## Determination of the biaxial strain in the (001) plane at which IrSn4 (Ccce) attains a target volume per atom

The aim was to find the biaxial strain in the (001) plane for which the volume per atom of IrSn4 (Ccce) equals 23.02 Å³ to within 0.03 Å³. To this end, PBEsol calculations were run with VASP. The accessible settings are restricted to -1.5, -0.75, 0, +0.75 and +1.5 %, and no runs are possible at any other value.

The first run, at 0 %, gave 22.75 Å³.
A value that is too low has been obtained up to this point. Since stretching a crystal usually gives it more volume, the setting +0.75 % is selected next, and the result is 22.83 Å³.
The previous change proved too small. Proceeding in the same direction, a run at +1.5 % was carried out and yielded 23.00 Å³.
The tolerance is met, and the search is concluded with three runs in total.